Searching crystals with the wurtzite structure for a target effective hole mass

Here 9 crystals with the wurtzite structure are searched for an effective hole mass of 0.40 mₑ, within 0.02 mₑ, with one candidate at a time calculated by GLLB-SC in GPAW 26.7.0. Prior to the calculations, PBE was used to relax the crystal structures. The table below summarises the minimum direct gap of the candidates, known from earlier calculations.

```
candidate  minimum direct gap (eV)
ZnO                           2.24
SnC                           1.19
GaP                           2.14
AlSb                          1.84
GaN                           2.90
BN                           10.81
ZnS                           3.56
ZnSe                          2.16
AlN                           6.25
```

Earlier results for crystals with the wurtzite structure show that those with a larger minimum direct gap mostly have a larger effective hole mass, which guides the choice among these candidates. To begin with, AlN is calculated and yields 0.74 mₑ. Since the result is too high, the next candidate has a smaller minimum direct gap. This is AlSb, at 1.84 eV, and it gives 0.25 mₑ. By a linear estimate from the last two results, the target corresponds to a minimum direct gap of about 3.19 eV. The closest remaining candidate, GaN at 2.90 eV, gives 0.40 mₑ. Since this is within the tolerance of the target value, this crystal is the one that was looked for, found after three runs.